# Screening of crystals that contain tantalum for a specified shear modulus

We require a crystal, from 14 crystals that contain tantalum, whose shear modulus is 55 GPa (tolerance 4 GPa). Each candidate is calculated in turn with VASP 6.6.1 at the PBE level. The table below lists the volume per atom of every candidate, as obtained in earlier calculations.

| candidate | structure | volume per atom (Å³) |
|---|---|---|
| ZrTaSi2 | R-3m | 18.28 |
| LiTaO3 | Cmcm | 14.42 |
| TaMoSi2 | R-3m | 16.37 |
| Rb2TaNbO6 | Fm-3m | 13.48 |
| YTaO4 | Cmmm | 13.53 |
| TaNbB2O8 | I-4m2 | 9.07 |
| TaNb | P4/mmm | 18.52 |
| Ba2TaGaO6 | P4/mmm | 13.66 |
| NaLiTa2O6 | P4/mmm | 12.52 |
| TaNbMo3 | R3m | 16.66 |
| Ba2TaBiO6 | C2/m | 16.25 |
| TaCd3 | Cu3Au type | 19.86 |
| TaAlB4 | Pmmm | 8.86 |
| TaRuC2 | P4/mmm | 10.72 |

Past results for crystals that contain tantalum suggest that a larger volume per atom mostly means a lower shear modulus, and this is used to guide the search.

Rb2TaNbO6 was calculated first and gives 120 GPa. Being too high, this points towards a larger volume per atom. The candidate ZrTaSi2, with a volume per atom of 18.28 Å³, gives 57 GPa. That identifies the crystal sought. The search is complete after two runs.